# Searching among films with (110) faces for a target electron affinity

This part of the report searches 11 films with (110) faces for one with an electron affinity of 3.78 eV, within 0.10 eV, and the electron affinity of each candidate is calculated in turn with r2SCAN in VASP 6.6.1. The table below gives the band gap for each candidate, taken from earlier calculations.

```
candidate       crystal structure                    film  band gap (eV)
BeSe(110)             zinc blende                  14.6 Å           2.88
LiGe2N3(110)               Cmc2_1                  14.3 Å           2.96
TlPbI3(110)                  Cmcm                   4.4 Å           1.91
ZrGeTe4(110)               Cmc2_1                   3.9 Å           1.48
CdO(110)              zinc blende                   7.2 Å           0.87
BP(110)               zinc blende                  14.4 Å           0.62
Ba2CaMoO6(110)              Fm-3m                   5.9 Å           2.88
Sc2Ga3N5(110)                   –  8 Å, Sc at the surface           0.86
CaC2(110)                  I4/mmm                  13.5 Å           1.79
HgSe(110)             zinc blende                  17.4 Å           0.31
Cs2YAgF6(110)               Fm-3m                  10.0 Å           3.00
```

Among films with (110) faces, previous results suggest that when the band gap is larger, the electron affinity is mostly smaller, so this relation was used to select candidates. The search begins with BP(110), for which the calculation gives 5.08 eV. The result is too high, which points to a larger band gap. The next candidate is therefore CaC2(110), with a band gap of 1.79 eV, and it gives 3.38 eV. Drawing a straight line through the last two results, the target would be reached at a band gap of about 1.51 eV, so the nearest remaining candidate, ZrGeTe4(110) (1.48 eV), was calculated next and gives 3.76 eV. Since this result lies within the tolerance, this crystal is the one being looked for, and the search was complete after three runs.